### A search among crystals that contain oxygen for a chosen band gap

This search looks among 14 crystals that contain oxygen for a band gap of 4.1 eV within 0.2 eV. Candidates are taken one by one, and each is calculated with PBEsol+D3(BJ) in the unnamed code.

For all candidates, the mean atomic mass is known in advance:

| candidate | structure | mean atomic mass (u) |
|---|---|---|
| Na2O | antifluorite | 21 |
| GeNi2O4 | spinel | 36 |
| TeO2 | P2_12_12_1 | 53 |
| CaTiO3 | Pnma | 27 |
| TeO2 | Pbca | 53 |
| CdAl2O4 | spinel | 33 |
| Li2O | antifluorite | 10 |
| SnO | P4/nmm | 67 |
| Bi4Ge3O12 | I-43d | 66 |
| CeO2 | fluorite | 57 |
| MgO2H2 | P-3m1 | 12 |
| MgAl2O4 | spinel | 20 |
| ZrO2 | fluorite | 41 |
| ZnAl2O4 | spinel | 26 |

We can use a trend from earlier results for crystals that contain oxygen: those with a higher mean atomic mass mostly show a smaller band gap. The first candidate is CdAl2O4, and its band gap comes out as 2.8 eV. Since the result is below the target, the next candidate should have a lower mean atomic mass. We choose MgAl2O4 (20 u), which gives 5.4 eV. From a straight line through the two most recent results, the target corresponds to a mean atomic mass of about 26 u. The closest remaining crystal is ZnAl2O4 (26 u), with a result of 4.1 eV. With this result inside the tolerance, the search stops here, after three runs.